Finding a crystal with a given bulk modulus among crystals that contain carbon

In this example we search among 9 crystals that contain carbon. The goal is a bulk modulus of 204.1 GPa, within 6.0 GPa. We run PET-MAD-S 1.6 calculations in UPET 0.3.1, one candidate after another.

Before we start, let us look at what is known. Earlier calculations provide the formation energy of each candidate. The table lists them.

| candidate | formation energy (eV/atom) |
|---|---|
| NbSi4C5 (R3m) | -0.1852 |
| In3Tl5C6 (Pm) | 1.2666 |
| Zn3Cd3C2S2 (Cmm2) | 0.2054 |
| WSi3C4 (P3m1) | -0.0441 |
| Mg3GaC (Pm-3m) | 0.0920 |
| Ge5PbC6 (P3m1) | 0.6255 |
| HfSn5C6 (P31m) | 0.5484 |
| HfNb4C2N3 (R-3m) | -1.0599 |
| Ge2Sn3C (Cm) | 0.4238 |

Earlier work on crystals that contain carbon gives us a hint. If the formation energy is higher, the bulk modulus is mostly lower. We follow this hint when choosing.

1. The first candidate is In3Tl5C6. Its bulk modulus comes out as 81.7 GPa.
2. This falls short of the target. Next we look for a lower formation energy. We take Zn3Cd3C2S2, whose formation energy is 0.2054 eV/atom. It yields 74.1 GPa.
3. Here the rule of thumb fails. Zn3Cd3C2S2 moved us away from the target. The formation energy does not explain everything. We continue. Since the result is too low, I moved to HfNb4C2N3, whose formation energy is lower at -1.0599 eV/atom. The result is 253.5 GPa.
4. The value lies above the target. The next candidate should have a higher formation energy. NbSi4C5 has -0.1852 eV/atom, and it gives 204.9 GPa.

Here we have found the crystal we were looking for. No more candidates need checking.